# Biaxial strain in the (100) plane required for a given density of SiC (Pmm2)

Target: density of SiC (Pmm2) equal to 2.995 g/cm³ ± 0.009 g/cm³, varying the biaxial strain in the (100) plane. Method: PBEsol, run in VASP. Calculations are available only at the following settings: 0, +1.5, +3 and +4.5 %.

The search begins at 0 %, where the value obtained is 3.166 g/cm³.

It is known that stretching a crystal usually lowers its density. With the present value too high, the next run uses +3 % and gives 3.023 g/cm³.

Right direction, insufficient step. Next run at +4.5 %: 2.979 g/cm³.

None of the available settings gives a result within the tolerance of the target value. The results for +3 % and +4.5 %, which are neighbours, enclose 2.995 g/cm³. The closer one belongs to +4.5 % and amounts to 2.979 g/cm³. Linear interpolation places the target at about +4.0 %.